Finding the wanted density among crystals that contain tantalum

The question is which of 15 crystals that contain tantalum has a density of 13.582 g/cm³, within 0.300 g/cm³. I calculate the density with TPSS in VASP 6.6.1, one candidate at a time.

For each candidate, the mean atomic mass is already known. The table gives it.

```
candidate    structure  mean atomic mass (u)
HfTaGe2         P4/mmm                126.17
TaIrSi2         Pmc2_1                107.33
NaLiTa2O6         Cmmm                 48.78
HfTaNbN3          P3m1                 82.39
Ta2O5           I4/mmm                 63.13
TaAl3           I4/mmm                 65.47
Ta2O5             C2/m                 63.13
TaN        zinc blende                 97.48
TaNi3           I4/mmm                 89.26
TaN          rock salt                 97.48
TiTaC2          P4/mmm                 63.21
SrTa2PbO6       P4/mmm                 75.27
TaSiC2            Pmm2                 58.26
TiTaNbN3          P3m1                 60.62
TaAg              Cmmm                144.41
```

For crystals that contain tantalum, earlier results show the mean atomic mass and the density mostly rising together. I use this to pick the next candidate.

HfTaGe2 goes first, at 11.317 g/cm³. That is too low, so I take a crystal with a higher mean atomic mass next: TaAg, whose mean atomic mass is 144.41 u. It gives 13.781 g/cm³. It falls within the tolerance, so this crystal is the one, found after two runs.